The task is to find, among 13 crystals that contain aluminium, a crystal whose effective hole mass is 0.72 mₑ within 0.10 mₑ. We use PBE in the unnamed plane-wave code and calculate one candidate after the other. The table below lists the minimum direct gap for each candidate, taken from earlier calculations.

```
candidate,minimum direct gap (eV)
ScAl2In3N6 (P31m),1.25
Al3Ga3As4P2 (Cm),1.30
Al4SbAsP2 (R3m),0.61
TaAlPb2O6 (Amm2),1.70
Sc3AlGaN5 (R3m),1.57
Lu4NbAlO10 (Cc),3.56
AlInO3 (R-3c),2.01
AlGa4As5 (I-4m2),0.45
Al2CS (R3m),1.82
La2ScAlO6 (R3),4.13
Al3Ga3Sb2As4 (Cm),0.46
AlFe2BiO6 (R3),0.67
Lu2AlGaO6 (R3),4.17
```

To choose the next candidate, we use a trend seen in earlier results for crystals that contain aluminium: those with a larger minimum direct gap mostly have a larger effective hole mass.

The first candidate is AlInO3, and its effective hole mass comes out as 1.83 mₑ. That is too high, so the next candidate should have a smaller minimum direct gap: ScAl2In3N6, with 1.25 eV. It gives 0.55 mₑ. From a linear estimate based on the last two runs, the target should lie at a minimum direct gap near 1.35 eV. The closest candidate left is Al3Ga3As4P2, with 1.30 eV. Its result is 0.19 mₑ. Al3Ga3As4P2 does not follow the rule of thumb and moves us away from the target. The minimum direct gap is only a rough guide, so we carry on. Since we are below the target, we move to a larger minimum direct gap and try Sc3AlGaN5, with a minimum direct gap of 1.57 eV. This gives 0.66 mₑ. This is within the tolerance, so this crystal is the one we were looking for.